For GaAlN2 (P3m1), we search for the biaxial strain in the (0001) plane that gives a strain normal to the plane of 0.424 % within 0.040 %. The calculations use PET-OMat-S in UPET. Calculations are possible at -1, -0.5, +0.5 and +1 % and at no intermediate or further settings.

At -0.5 %, the first run yields 0.220 %. The value so far is too low. Since a crystal that is stretched in a plane usually gets thinner across it, the next run moves to -1 %, which gives 0.439 %.

With this value inside the tolerance, no further run is needed. Between the runs, the value of exactly 0.424 % corresponds to about -0.966 %.